This entry determines, by calculations with PET-MAD-S 1.6+D3(BJ) in UPET, the pressure that brings the mean nearest-neighbour distance of GePbAsP (R3m) to 2.404 Å within 0.003 Å. The settings open to calculation are restricted to 0, 2, 4 and 8 GPa.

The search begins at 0 GPa, which gives 2.439 Å. The search has so far produced a value that is too high. Because pressure usually brings the atoms closer together, it proceeds to 4 GPa, where the result is 2.402 Å.

The result meets the target within the tolerance, and the search stops here, after two runs. Interpolated between the calculated points, a value of exactly 2.404 Å lies at about 3.78 GPa.